This section reports on a search for the pressure at which W3MoO12 (P4mm) attains a lattice parameter a of 7.53 Å, with a tolerance of 0.01 Å. All runs use SevenNet-0 in SevenNet 0.13.0. Only the settings 0, 4, 8, 12 and 16 GPa are open to calculation in the present work.

The initial run was made at 0 GPa and produced 7.68 Å. It is established that pressure usually shortens the lattice parameters. Given that the value so far is too high, the next setting to examine is 4 GPa, and its result is 7.64 Å. On a straight-line estimate through the last two results, the target lies at about 15.0 GPa. The next run was therefore made at 16 GPa, the nearest possible setting, and gave 7.53 Å. The search is therefore complete, having required three runs in total.